# Screening crystals that contain cobalt for a target maximum zone-centre phonon frequency without LO shift

I was looking for one among 13 crystals that contain cobalt with a maximum zone-centre phonon frequency without LO shift of 278.8 cm⁻¹, to within 10.0 cm⁻¹. Each candidate was calculated in turn in MACE using MACE-MPA-0.

The mean nearest-neighbour distance of each candidate was already known from earlier calculations:

| candidate | mean nearest-neighbour distance (Å) |
|---|---|
| CoW4P (P4/mcc) | 2.465 |
| CoNi2Cu (Cmmm) | 2.487 |
| CoNi4Si10 (C2/m) | 2.330 |
| MnInCo2 (Heusler) | 2.608 |
| Al3CoNiCu (Amm2) | 2.426 |
| BeCo2O3 (Imm2) | 1.777 |
| AlCo2Sb (Pmn2_1) | 2.478 |
| CrCoAsP (P3m1) | 2.321 |
| TiCoSi2Ge2 (R3m) | 2.401 |
| Mg2Co3Ni3C2 (Pmmm) | 2.043 |
| Zr3CoPd2Ge3 (Amm2) | 2.587 |
| Hf2CoIr3Si4 (C222) | 2.447 |
| Fe2CoPt (Pmmm) | 2.563 |

Earlier results for crystals that contain cobalt showed that those with a larger mean nearest-neighbour distance mostly had a lower maximum zone-centre phonon frequency without LO shift, so I used that to guide the choice.

The first candidate was MnInCo2, and its maximum zone-centre phonon frequency without LO shift came out as 221.0 cm⁻¹.

Too low, so I moved to a smaller mean nearest-neighbour distance and tried AlCo2Sb, whose mean nearest-neighbour distance is 2.478 Å. The result was 290.8 cm⁻¹.

A linear estimate from the previous two results put the target at a mean nearest-neighbour distance near 2.500 Å. Next was CoNi2Cu, whose mean nearest-neighbour distance of 2.487 Å was the closest left, and it came out at 276.2 cm⁻¹.

With this crystal inside the tolerance, the search was complete after three runs.